For TaWMo2S8 (Pmm2), which strain along [001] under uniaxial stress gives a uniaxial stress of -3.7 GPa within 0.3 GPa? Calculations with PBE+D3(BJ) in VASP 6.6.1 decide. Only the settings -1.6, -0.8, +0.8 and +1.6 % are available for calculation.

At -0.8 %, the first run gives -1.7 GPa. It is known that more stretching needs more tensile stress. With the value too high, the search moves to -1.6 %, which gives -3.6 GPa. The result lies within the tolerance around the target -3.7 GPa. The search stops after two runs.